The question is which of 12 crystals of the CsCl type reaches a lattice parameter a of 4.0817 Å within 0.0500 Å. Calculations with PET-OMat-S in UPET address one candidate at a time.

For each candidate the mean atomic mass is known in advance:

| candidate | mean atomic mass (u) |
|---|---|
| ZnAl | 46.18 |
| ZrNi | 74.96 |
| TlBr | 142.14 |
| EuCu | 107.75 |
| YRh | 95.91 |
| NiGe | 65.66 |
| ZnCo | 62.16 |
| YNb | 90.91 |
| LiHg | 103.77 |
| BaIn | 126.08 |
| NiSn | 88.70 |
| NiSi | 43.39 |

The choice relies on earlier results for crystals of the CsCl type: where the mean atomic mass is higher, the lattice parameter a is mostly larger.

Candidate 1, ZnAl: lattice parameter a 3.1895 Å. The value is too low. EuCu, with a higher mean atomic mass of 107.75 u, comes next and gives 3.6377 Å. Below target. TlBr, whose mean atomic mass is higher at 142.14 u, gives 4.0523 Å. This crystal is the one sought. Search complete.